The question is which of 12 crystals that contain selenium has a mean nearest-neighbour distance of 2.4419 Å, within 0.0200 Å. The mean nearest-neighbour distance is calculated with r2SCAN in VASP, one candidate at a time. Below is the mean atomic mass of each candidate, which is known in advance.

```
candidate     structure  mean atomic mass (u)
Cd8Te3Se4S         P3m1                 101.9
Na3BSeS2           C2/c                  31.8
InCuSeS              Cc                  72.3
AlGa3Cd2Se8          C2                  78.1
HgSnTeSe           Ima2                 131.5
Zn5Te3Se2          C2/m                  86.8
BaZrSe3        P6_3/mmc                  93.1
Zn4TeSe2S          P3m1                  72.4
SrZrSe3        P6_3/mmc                  83.2
Ge2Sb2Te3SeS         Cm                  98.1
TbSe          rock salt                 119.0
Cu3AsSe2S2         Cmm2                  61.0
```

Among crystals that contain selenium, a higher mean atomic mass mostly goes with a larger mean nearest-neighbour distance, at least in earlier results. That is a useful guide here.

First up is TbSe, which gives 2.8820 Å. That is too high, so a crystal with a lower mean atomic mass comes next: InCuSeS, whose mean atomic mass is 72.3 u. It gives 2.3805 Å. Based on a straight line through the previous two results, a mean atomic mass of about 78.0 u should do it. That makes AlGa3Cd2Se8 (78.1 u) the best choice left, and it gives 2.4478 Å. Close enough: this is the crystal that was wanted.